### Setting the minimum direct gap of WMoS4 (P-6m2) by varying the biaxial strain in the (0001) plane

The aim here is to find the biaxial strain in the (0001) plane at which the minimum direct gap of WMoS4 (P-6m2) comes to 1.438 eV, within 0.010 eV. Each step is an LDA calculation run in GPAW. The crystal structures had been relaxed beforehand with a different method, PBE+D3(BJ). Since calculations could be done at -1, -0.5, 0, +0.5 and +1 % only, the question must be answered among these values.

A first calculation at +0.5 % yields 1.492 eV.
This is too high, and a single run does not tell us which way to move, so a second run is made at +1 %. It gives 1.438 eV.
This lies within the tolerance, so 1.438 eV counts as reached after two runs in total.